### Finding a crystal with a chosen formation energy among crystals of space group I4/mcm

Among 14 crystals of space group I4/mcm, the aim is to find one whose formation energy is -3.135 eV/atom, within 0.100 eV/atom. Each candidate is calculated in turn with SevenNet-0 using SevenNet.

Earlier calculations give the volume per atom of each candidate, as listed below.

| candidate | volume per atom (Å³) |
|---|---|
| MgZrO3 | 12.93 |
| LuGaO3 | 10.92 |
| Nb2Ni | 15.89 |
| SrPbO3 | 15.39 |
| PdGe2 | 17.27 |
| LaScO3 | 13.43 |
| AgAu2 | 19.02 |
| Ir3Ge | 14.50 |
| GaInO3 | 11.39 |
| Th2Ag | 28.27 |
| SrZrO3 | 14.39 |
| ScAlO3 | 9.73 |
| SrTiO3 | 12.25 |
| SrHfO3 | 13.93 |

In earlier results for crystals of space group I4/mcm, volume per atom and formation energy have mostly risen together, a larger volume per atom going with a higher formation energy. This helps decide which candidate to try.

1. Starting with Ir3Ge, the formation energy comes out at -0.056 eV/atom.
2. That is too high, so a crystal with a smaller volume per atom comes next: LuGaO3, whose volume per atom is 10.92 Å³. It gives -2.607 eV/atom.
3. Joining the last two results with a straight line points to a volume per atom of roughly 10.18 Å³. Of those left, ScAlO3, at 9.73 Å³, is nearest. It gives -3.120 eV/atom.

With this result the target is met, and the search among the crystals is complete.